Candidates: 9 crystals of space group P2_1/m. Target effective electron mass: 0.36 mₑ, within 0.01 mₑ. Method: r2SCAN in GPAW 26.7.0, one candidate at a time. Earlier calculations give the band gap of each candidate:

```json
[
  {"candidate": "Ag3SnP7", "band gap (eV)": 0.71},
  {"candidate": "Si2SnN4", "band gap (eV)": 2.75},
  {"candidate": "SnSO3", "band gap (eV)": 3.29},
  {"candidate": "Rb2Li2SeS", "band gap (eV)": 3.14},
  {"candidate": "Si2PbN4", "band gap (eV)": 1.30},
  {"candidate": "Si5Sn", "band gap (eV)": 0.41},
  {"candidate": "KPH2", "band gap (eV)": 2.50},
  {"candidate": "Na2H3CO4F", "band gap (eV)": 5.94},
  {"candidate": "HfTiS4", "band gap (eV)": 0.88}
]
```

Earlier results cover crystals of space group P2_1/m. In these, the effective electron mass is mostly larger where the band gap is larger. The search uses this as a guide.

Si2PbN4 is calculated first. It gives 0.44 mₑ.

The value lies above the target. A candidate with a smaller band gap is needed. Si5Sn, at 0.41 eV, gives 0.27 mₑ.

A straight line through the last two results points to a band gap of roughly 0.88 eV. Among those left, HfTiS4 is nearest with 0.88 eV. Its result is 0.52 mₑ.

Linear estimate for the band gap: about 0.58 eV. Nearest remaining candidate: Ag3SnP7, at 0.71 eV. Result: 0.36 mₑ.

The result matches 0.36 mₑ. This crystal is the answer.